Task: find the pressure at which the density of Si3P4 (P6_3/m) reaches 2.300 g/cm³, within 0.006 g/cm³. Calculations with optB88-vdW in SIESTA 5.4.2 answer this. Calculations can be set up at 0, 1, 2, 3 and 4 GPa and at no other settings.

Starting at 0 GPa gives 2.200 g/cm³. The value is too low. Since pressure raises the density, the next run uses 2 GPa, which gives 2.260 g/cm³.

From a straight line through the last two points, the target lies near 3.3 GPa. At 3 GPa, the nearest setting, the result is 2.289 g/cm³. The step moved toward the target but fell short, so 4 GPa is next: 2.317 g/cm³. Look at 3 GPa and 4 GPa. No other setting lies between them. The target of 2.300 g/cm³ falls between their results. But both results miss the tolerance. So the search ends with 3 GPa as the closest, at 2.289 g/cm³. Drawing a straight line between the two results gives about 3.4 GPa.